Using PBEsol in Quantum ESPRESSO 7.5, we calculate the density of one candidate at a time, looking among 11 crystals of space group Fd-3m that contain oxygen for one that gives 7.3 g/cm³ within 0.1 g/cm³. For every candidate, the mean atomic mass is already known. The table lists it.

```
candidate  mean atomic mass (u)
La2Ti2O7                   44.1
Cd2Os2O7                   65.2
MoO2                       42.6
Ta2Hg2O7                   79.6
CO2                        14.7
Nb2Cd2O7                   47.5
Nb2Pb2O7                   64.7
Ta2Mn2O7                   53.1
La2Hf2O7                   67.9
La2Zr2O7                   52.0
Ta2Sn2O7                   64.7
```

A useful pattern from earlier results: among crystals of space group Fd-3m that contain oxygen, a higher mean atomic mass mostly comes with a higher density. We will use this as a guide. Our first calculation is for Ta2Sn2O7, with a result of 7.9 g/cm³. We are above the target, so we go to Ta2Mn2O7, whose mean atomic mass of 53.1 u is lower. This gives 7.3 g/cm³. This is within the tolerance of the target, so this crystal is the one we were looking for.